**Search among crystals of space group I-4 for a target band gap**

Among 13 crystals of space group I-4, one with a band gap of 1.06 eV (tolerance 0.20 eV) is sought. Candidates are calculated one by one using r2SCAN in VASP. All structures were first relaxed with PBEsol and then used as input.

For guidance, the mean atomic mass of each candidate is known and tabulated here.

| candidate | mean atomic mass (u) |
|---|---|
| Ga4SbAsP2 | 67 |
| SrCaHfTaO6 | 58 |
| Al2AsPO8 | 24 |
| Zr2TiSiO8 | 32 |
| BaSrHfTiO6 | 55 |
| CrAgMoBiO8 | 49 |
| VBS4 | 32 |
| LiIn2AgSe4 | 83 |
| LiH2N | 6 |
| SrCaTiPbO6 | 48 |
| SrCaHfSnO6 | 52 |
| AlGaInBiSb4 | 113 |
| ZrSnSe4 | 88 |

In earlier results for crystals of space group I-4, mean atomic masses and band gaps mostly moved in opposite directions: a higher mean atomic mass, a smaller band gap. This trend guides the selection here. First candidate: LiH2N. Calculated band gap: 3.94 eV. Too high. Moving to a higher mean atomic mass, SrCaHfSnO6 (52 u) is calculated and yields 4.97 eV. SrCaHfSnO6 deviates from the expected trend: its value moved away from the target. Mean atomic mass alone does not determine the outcome. Continuing. Since the result is above target, AlGaInBiSb4 is chosen for its higher mean atomic mass of 113 u. It gives 0.00 eV. A straight line through the last two results puts the target at a mean atomic mass of about 100 u. Of the remaining candidates, ZrSnSe4 (88 u) is nearest. It gives 1.15 eV. This crystal meets the target, and no further candidates need to be checked.